Crystals of space group I-42m screened for a given mean nearest-neighbour distance

The task was to find which of 16 crystals of space group I-42m had a mean nearest-neighbour distance of 2.0803 Å, within 0.0300 Å. The mean nearest-neighbour distance was calculated with PET-OMat-S in UPET for one candidate at a time. The mean atomic mass of each candidate was already known and is listed below.

| candidate | mean atomic mass (u) |
|---|---|
| CdCu2SnTe4 | 109 |
| Zn4TeSe2S | 72 |
| Zr3HfO8 | 48 |
| Li2Cu2MoS4 | 41 |
| Cu2GeO4 | 38 |
| MgIn2Se4 | 81 |
| Zn2AlAgTe4 | 97 |
| AlCd2AgO4 | 53 |
| Al4SiSN2 | 25 |
| CdCu2SnS4 | 61 |
| Cs3TaO8 | 59 |
| CoCu2GeSe4 | 72 |
| In2CdSiAs4 | 84 |
| Mg2GaAgSe4 | 68 |
| Al4Ga4P3N5 | 34 |
| NaHf2SbO6 | 60 |

Previous results for crystals of space group I-42m pointed to a larger mean nearest-neighbour distance in those with a higher mean atomic mass, and this served as the guide for the search.

First, Zn2AlAgTe4 was calculated, giving a mean nearest-neighbour distance of 2.6800 Å. The result was above the target, and we moved to a lower mean atomic mass with Zr3HfO8 (48 u), which gave 2.0706 Å. This crystal met the requirement, and no further candidates were checked.